We look for a crystal among 15 crystals that contain phosphorus whose minimum optical phonon frequency is 66.8 cm⁻¹, to within 5.0 cm⁻¹. Candidates are calculated one by one with GFN1-xTB in tblite. We already have the bulk modulus of every candidate from earlier calculations. These values are:

| candidate | structure | bulk modulus (GPa) |
|---|---|---|
| Al8As7P | Pmm2 | 68.33 |
| Al6P5N | C222 | 72.10 |
| B5SbAsP3 | R3m | 154.08 |
| Al3Ga5As4P4 | Cm | 58.28 |
| In4SbP3 | I-42m | 63.00 |
| Al3As2P | Imm2 | 68.38 |
| AlGa2P3 | I-4m2 | 69.30 |
| GaIn4As2P3 | R3m | 62.75 |
| B4SbAs2P | P-42m | 146.19 |
| In4As3P | Cmm2 | 56.09 |
| Al2GaIn4P7 | R3m | 68.92 |
| Al3Ga2As4P | Imm2 | 64.00 |
| B4AsP3 | I-42m | 158.71 |
| Al4InP5 | R3m | 69.24 |
| Al3InP4 | P-43m | 69.40 |

For crystals that contain phosphorus, earlier results suggest that a higher bulk modulus usually comes with a higher minimum optical phonon frequency, and the search follows this.

1. The search begins with Al6P5N, and the result is 108.6 cm⁻¹.
2. The result lies above the target, so the search moves to a lower bulk modulus. In4As3P, at 56.09 GPa, gives 19.5 cm⁻¹.
3. Drawing a straight line through the last two results, we expect the target near a bulk modulus of 64.59 GPa. Al3Ga2As4P, with 64.00 GPa, is the nearest remaining candidate and gives 52.4 cm⁻¹.
4. The last two results, joined by a straight line, suggest a bulk modulus of about 67.46 GPa. Among those left, Al8As7P (68.33 GPa) is closest. The result is 43.7 cm⁻¹.
5. Al8As7P moves the result away from the target, against what its bulk modulus would suggest. The search continues with this in mind. Since the value falls short of the target, Al3InP4 was taken next because of its higher bulk modulus of 69.40 GPa. The result is 78.3 cm⁻¹.
6. The value is too high, which points to a lower bulk modulus. The next choice, Al3As2P at 68.38 GPa, yields 67.6 cm⁻¹.

This crystal is the one the search was for. It took six runs to find it.